# Search for a specified formation energy among crystals of space group Cmce

Calculations with PBE+U in VASP are used to search 13 crystals of space group Cmce for a formation energy of -2.527 eV/atom, within 0.090 eV/atom. One candidate is calculated at a time.

The table below lists the known mean atomic mass for each candidate.

```
candidate  mean atomic mass (u)
Eu2Ge4Sn3                 105.6
Ba4Cr2O7                   58.9
NiPd2F6                    42.8
CsVO2                      54.0
CsBaNiO3                   62.8
KBaNiO3                    47.2
RbBaNiO3                   54.9
Mg4Cr2O7                   24.1
Mg4V2O7                    23.9
Mn2WO6                     43.3
Gd2Ga3Ge4                  90.5
Cs2CrO3                    61.0
EuGeN2                     63.2
```

Within crystals of space group Cmce, earlier results show a higher formation energy for most of those with a higher mean atomic mass. This serves as a guide in choosing among the candidates.

The first candidate is Eu2Ge4Sn3, whose formation energy comes out as -0.249 eV/atom. Since the result exceeds the target, the next candidate should have a lower mean atomic mass. This is NiPd2F6 (42.8 u), which gives -1.654 eV/atom. To lower the result, the next crystal has a lower mean atomic mass: Mg4V2O7, at 23.9 u. Its calculation gives -2.629 eV/atom. Drawing a straight line through the two most recent results gives a mean atomic mass of roughly 25.9 u. Among those left, Mg4Cr2O7 (24.1 u) is nearest and yields -2.552 eV/atom. This is the crystal in question, and no further candidates are examined.